Tuning the minimum direct gap of Zr3GeO8 (Pmmm) by strain along [010] under uniaxial stress

Using VASP with LAK, we searched for the strain along [010] under uniaxial stress that brought the minimum direct gap of Zr3GeO8 (Pmmm) to 2.002 eV, within a tolerance of 0.006 eV. Only the settings 0, +1, +2 and +3 % were available for the calculations.

At +2 %, the initial run resulted in 1.920 eV.

The value so far was too low, so a second calculation was performed at 0 % to determine the direction. This gave 2.000 eV. This met the target of 2.002 eV within the tolerance, completing the search after two runs.